At which biaxial strain in the (0001) plane does the maximum zone-centre phonon frequency without LO shift of Ni3Se2 (R32) reach 296.02 cm⁻¹, within 0.80 cm⁻¹? Calculations with PBEsol in VASP 6.6.1 are used to find out. Calculations are available only at -1.5, -1, -0.5 and 0 %.

Starting at 0 %, the calculation returns 284.84 cm⁻¹. A value too low at the extreme setting leaves settings on one side only. Of these, -1 % comes next. Its result is 295.56 cm⁻¹. This is within the tolerance, and the search ends.